Among 11 crystals of four elements, one with an effective hole mass of 2.50 mₑ, within 0.08 mₑ, was sought by calculating candidates in sequence with CP2K and PBEsol. The geometry of each crystal comes from a prior relaxation with r2SCAN. Earlier calculations provide the following values of the minimum direct gap for the candidates.

```
candidate    structure  minimum direct gap (eV)
Y3Ta2Al3O14         C2                    3.589
KHf2AsO6          Amm2                    3.652
LiRePb2O6        Fm-3m                    1.508
LaLuTa2O8           P2                    4.201
Ba3HfSn2O9      P4/mmm                    1.716
Si2GeSnO8         Immm                    2.510
Rb2AgBiCl6       Fm-3m                    2.652
ZrHf2TiO8         Cmmm                    2.525
Rb2TiCu2S4    P4_2/mcm                    1.844
AlGa2In3P6          Pm                    1.022
KYTi2O6           Amm2                    2.661
```

Among crystals of four elements, a larger minimum direct gap has mostly gone with a larger effective hole mass in earlier results. This guided the choice of candidates. A first calculation for Si2GeSnO8 gave 1.34 mₑ. As the result was below the target, the next candidate needed a larger minimum direct gap. LaLuTa2O8, with 4.201 eV, gave 2.50 mₑ. With this result inside the tolerance, this crystal is the one sought, found after two runs.